The question here is which of 11 films with (110) faces has a maximum atomic spin moment of 2.928 μB, within 0.100 μB. We calculate the maximum atomic spin moment for one candidate at a time with PBE in FLEUR MaX-R8.1. For each candidate, the density of states near the Fermi level is already known from earlier calculations:

```
candidate       crystal structure                     film  DOS within 0.2 eV of the Fermi level (states/eV per atom)
Mn2ZnAl(110)               P4/mmm                    7.7 Å                                                       0.87
AlCo2Pt(110)                    –   8 Å, Pt at the surface                                                       1.22
Fe2CoNi(110)                 Pmmm                    4.1 Å                                                       1.03
ZnFeNi2(110)                    –   8 Å, Fe at the surface                                                       0.69
FeRh(110)               CsCl type                    8.5 Å                                                       0.81
Li3Mn2Ag5(110)                  –  11 Å, Mn at the surface                                                       0.50
Fe2RuOs(110)                    –   8 Å, Os at the surface                                                       1.30
Ni(110)                       fcc                   11.2 Å                                                       1.81
NiPt(110)                  P4/mmm                   11.5 Å                                                       1.52
MnO(110)                rock salt                    9.4 Å                                                       0.58
VCo2Sn(110)               Heusler                    4.3 Å                                                       1.34
```

The choice is guided by a trend seen in earlier results for films with (110) faces: the ones with a higher density of states near the Fermi level mostly have a smaller maximum atomic spin moment.

The first candidate, FeRh(110), gives 3.263 μB. The result is above the target, so we move to a higher density of states near the Fermi level and try Mn2ZnAl(110), at 0.87 states/eV per atom. It gives 3.256 μB. That is too high. The next candidate, Fe2CoNi(110), has a higher density of states near the Fermi level (1.03 states/eV per atom) and gives 2.887 μB. With 2.887 μB, Fe2CoNi(110) is within range of 2.928 μB. The search needed three runs.